This entry determines the share of Si replaced by Ge at which the band gap of Si3N4 (Fd-3m) reaches 1.9 eV, within 0.1 eV, using PBE calculations in GPAW. Runs exist for 0, 16.7, 66.7, 83.3 and 100 % only.

At 66.7 %, the starting point, the result is 2.3 eV. This is too high. A single run does not show which way to go, so a second run is made at 16.7 %. It gives 2.4 eV.

With the previous step in the wrong direction, the run at 83.3 % follows and returns 2.1 eV. The direction was right but the step too small. At 100 %, further on, the result is 1.9 eV. The search is complete after four runs, since the result lies within the tolerance.